The question addressed here is what strain along [010] under uniaxial stress gives LaLuO3 (C2/m) a volume per atom of 14.837 Å³, within 0.008 Å³. It is answered by a sequence of MACE-MPA-0 calculations in MACE 0.3.16. Calculations are available only at the following settings: -1.5, -0.75, 0, +0.75 and +1.5 %.

The first run, at 0 %, gives 14.799 Å³. So far the result is too low. It is known that stretching a crystal usually gives it more volume. The search therefore moves to +0.75 %, which yields 14.840 Å³. With this result inside the tolerance, the search is complete after two runs.